This page follows a search among 9 crystals of space group P6_3mc for a formation energy of 0.5315 eV/atom, within 0.0400 eV/atom. Each candidate gets its own PET-OMat-S calculation in UPET.

The following table gives the mean nearest-neighbour distance of the candidates, taken from earlier calculations.

| candidate | mean nearest-neighbour distance (Å) |
|---|---|
| HfNiGe | 2.506 |
| TaBC2 | 1.790 |
| HfCuSn | 2.708 |
| LuScOs4 | 2.736 |
| TiRuWC | 2.266 |
| VInC2 | 1.962 |
| FeBC | 1.754 |
| NbBC2 | 1.787 |
| VBC2 | 1.749 |

Among crystals of space group P6_3mc, a larger mean nearest-neighbour distance mostly goes with a lower formation energy, according to earlier results. This guides which candidate we try.

We start with NbBC2, which gives 0.6132 eV/atom. The result is too high. Next comes TaBC2, whose mean nearest-neighbour distance is larger at 1.790 Å, and it yields 0.5422 eV/atom. So this crystal is the one we look for, found after two runs.